**Tuning the minimum direct gap of MoTe2 (single layer) by varying the biaxial strain in its plane**

At which biaxial strain in its plane does the minimum direct gap of MoTe2 (single layer) come to 0.85 eV, within 0.02 eV? This is found out here by a series of calculations with PW91, carried out in GPAW 26.7.0. Runs are restricted to a fixed set of settings, namely 0, +1.5, +3 and +6 %.

The first run is made at 0 %, and a value of 1.06 eV is obtained. The first run was made at an end of the range, and the value obtained was too high. Only the settings on one side therefore remain, so +1.5 % is tried next. It gives 0.95 eV. A linear estimate from the last two runs puts the target at about +2.9 %. Since the nearest setting that can be used is +3 %, the next run is made there. It gives 0.85 eV. The result is close enough to the target, 0.85 eV, and no further runs are needed. In total, three runs were made.